Target for ZnBeTeSe (R3m): an elastic constant C11 of 127.2 GPa, within 0.9 GPa. I vary the biaxial strain in the (0001) plane and calculate each setting with PBEsol in Quantum ESPRESSO. I can only run the calculations at -3, -2, -1 and 0 %.

Starting point: 0 %, giving 114.9 GPa.

My first run was at one end of the range of settings, and its value came out too low. That leaves only settings on one side, so I ran -1 % next. It gives 120.7 GPa.

Drawing a straight line through the last two results, I expect the target near -2.1 %. I run the closest setting, -2 %, and get 126.7 GPa.

The result matches the target of 127.2 GPa closely enough, so I end the search.